The aim here is to find the strain along [001] under uniaxial stress at which FeCo2Pt (Cm) has a mean nearest-neighbour distance of 2.526 Å, within 0.002 Å. The calculations use PBE in VASP 6.6.1. We only have calculations at -1.5, -0.75, 0, +0.75 and +1.5 %, so those are the settings to choose from.

The search begins at +0.75 %, with a result of 2.547 Å.
The value so far is too high. Since stretching a crystal usually moves its atoms apart, the next setting to try is 0 %, which gives 2.537 Å.
The last two points, joined by a straight line, hit the target at about -0.82 %. At -0.75 %, the nearest setting on offer, the result is 2.526 Å.
That is within the tolerance, so the search stops here.